# Volume per atom of CoNi3Pt2 (Cm) as a function of biaxial strain in the (100) plane

Target: volume per atom of CoNi3Pt2 (Cm) at 12.884 Å³ ± 0.010 Å³. Variable: biaxial strain in the (100) plane. Method MACE-MPA-0, program MACE. Runs are available only at 0, +0.8, +1.6 and +2.4 %.

Run 1, at 0 %: 12.811 Å³.
The result is too low, and stretching a crystal usually gives it more volume. That points to +0.8 %, which was run next and gives 12.886 Å³.
The result is close enough to 12.884 Å³. Search ends.